### Crystals of four elements: locating a crystal with a prescribed elastic constant C12

Among 11 crystals of four elements, the aim was to find one with an elastic constant C12 of 22.19 GPa within 3.00 GPa. The elastic constant C12 was calculated for one candidate at a time with PBEsol in VASP.

Values of the volume per atom from earlier calculations are given for all candidates in the table that follows.

| candidate | volume per atom (Å³) |
|---|---|
| Ba2ZrHfO6 (Fm-3m) | 14.44 |
| GaInAg2Te4 (I-4) | 31.39 |
| Ga2SbAsN2 (P3m1) | 17.11 |
| MnFeNiPd (P4mm) | 12.48 |
| Al2GaIn3P6 (P3m1) | 22.81 |
| YGa2InN4 (P-42m) | 13.84 |
| YBi2ClO4 (P4/mmm) | 16.32 |
| Al2GaAs2P (P3m1) | 22.00 |
| Cs2AgBiCl6 (Fm-3m) | 30.40 |
| Ti4PdPt3Ge4 (P-43m) | 17.20 |
| Ga5Sb2As2P (R3m) | 24.45 |

For crystals of four elements, previous results indicated that a larger volume per atom was mostly accompanied by a lower elastic constant C12. This trend was used to choose the next candidate. A first calculation for Al2GaAs2P yielded an elastic constant C12 of 48.07 GPa. As the last result was too high, the search moved to a larger volume per atom and took Ga5Sb2As2P (24.45 Å³), giving 39.96 GPa. A linear estimate from the two most recent results put the target near a volume per atom of 29.82 Å³. The closest remaining candidate was Cs2AgBiCl6, with 30.40 Å³, which yielded 20.88 GPa. The search was concluded with Cs2AgBiCl6, which yielded 20.88 GPa after three runs.